Target: a linear thermal expansion coefficient at 300 K of 19.17 ×10⁻⁶/K within 0.50 ×10⁻⁶/K, among 10 crystals of space group P4/nmm. Each candidate is calculated in turn with PET-OMAD-S in UPET. The shear modulus of the candidates, from earlier calculations:

| candidate | shear modulus (GPa) |
|---|---|
| HfGeTe | 57 |
| Cu2As | 28 |
| BaZnAsF | 29 |
| LaAuSb2 | 30 |
| NaInSi | 14 |
| SrZnAsF | 31 |
| RuWN | 133 |
| ZrSiSe | 72 |
| BaAgSF | 28 |
| TiSiSe | 78 |

The search is guided by earlier results for crystals of space group P4/nmm: where the shear modulus is higher, the linear thermal expansion coefficient at 300 K is mostly smaller.

First candidate: BaAgSF, 20.87 ×10⁻⁶/K. Above the target, so a higher shear modulus is tried next. SrZnAsF, at 31 GPa, gives 20.78 ×10⁻⁶/K. The result is too high, which points to a higher shear modulus. The next candidate is therefore HfGeTe, with a shear modulus of 57 GPa, and it gives 10.72 ×10⁻⁶/K. Search ended without a match after three runs. The results so far and the search rule place the wanted shear modulus between 31 GPa and 57 GPa, but no untried candidate falls in that range. Closest result: SrZnAsF, with 20.78 ×10⁻⁶/K.